For Mg4SiSnO8 (P2/m), the aim was to find the pressure at which the mean nearest-neighbour distance reaches 1.956 Å, to within 0.001 Å. The calculations were made with PBE in VASP. As it stands, we can compute results at 0, 3, 6 and 12 GPa and at no other settings.

A first run at 3 GPa gave a value of 1.945 Å. It is known that pressure usually brings the atoms closer together. As the value was too low, the next run used 0 GPa, and the result was 1.956 Å. As this is within the tolerance, no further runs were needed. The search took two runs in total.